The share of B replaced by Ga at which the lattice parameter a of BP (zinc blende) reaches 4.53 Å, within 0.05 Å, is sought by calculations with PET-MAD-S 1.6 in UPET 0.3.1. The available settings are limited to 0, 25, 75 and 100 %.

The search is started at 75 %, where 5.22 Å is obtained. This is too high, and one run does not show which way to go, so a second run is made at 100 %. It gives 5.45 Å. The last two runs, joined by a straight line, point to about 0 %. The nearest setting that can be used is 0 %, where 4.54 Å is found. This is within the tolerance, and the search ends after three runs.

The runs described above are collected in the following table in chronological order.

| share replaced (%) | a (Å) |
|---|---|
| 75 | 5.22 |
| 100 | 5.45 |
| 0 | 4.54 |